The goal is a volume per atom of 25.0 Å³ for Ge3SnTe2Se2 (Cm), within 0.1 Å³. We vary the biaxial strain in the (010) plane and calculate with PBEsol in the unnamed plane-wave code. Calculations are available only at -2.4, -1.2, 0, +1.2 and +2.4 %.

The first run, at 0 %, gives 25.3 Å³. The current result is too high. It is known that stretching a crystal usually gives it more volume. The search therefore moves to −1.2 %, which gives 25.2 Å³. The last two runs suggest, by a straight line, about −3.6 %. The closest setting we can use is −2.4 %. It yields 24.9 Å³. It matches the target of 25.0 Å³ within the tolerance. No further runs are needed.